Calculations with PBEsol in the unnamed plane-wave code, carried out for one candidate at a time, are used to find which of 13 crystals that contain indium has a maximum zone-centre phonon frequency without LO shift of 164.03 cm⁻¹ within 20.00 cm⁻¹.

The table below lists the mean nearest-neighbour distance of each candidate, taken from earlier calculations.

```
candidate             mean nearest-neighbour distance (Å)
AlGa2InSb4 (Amm2)                                    2.67
In2Ru (Fddd)                                         2.78
InCuTe2 (R-3m)                                       2.82
ZnIn2Se4 (I-4)                                       2.50
InCuAg2 (I4/mmm)                                     2.83
AlInC (half-Heusler)                                 2.50
AlIn3O6 (R3)                                         2.00
GaInCu2O4 (P-3m1)                                    1.89
Al2GaInSb4 (P3m1)                                    2.68
Ga5InSb6 (P3m1)                                      2.67
In5BP6 (Cm)                                          2.30
AlGa3In2N6 (P31m)                                    1.95
In2CuAu3 (P4mm)                                      2.77
```

Earlier calculations on crystals that contain indium indicate that mean nearest-neighbour distance and maximum zone-centre phonon frequency without LO shift mostly move in opposite directions: a larger mean nearest-neighbour distance usually accompanies a lower maximum zone-centre phonon frequency without LO shift. The candidates are chosen accordingly.

Calculated first, AlIn3O6 has a maximum zone-centre phonon frequency without LO shift of 627.06 cm⁻¹. The value lies above the target. The search therefore moves to AlGa2InSb4, with a larger mean nearest-neighbour distance of 2.67 Å, and obtains 309.10 cm⁻¹. This is too high, so a crystal with a larger mean nearest-neighbour distance is taken next: InCuAg2, whose mean nearest-neighbour distance is 2.83 Å. It gives 172.02 cm⁻¹. With its result inside the tolerance, this crystal is the one sought, and no further candidates are examined.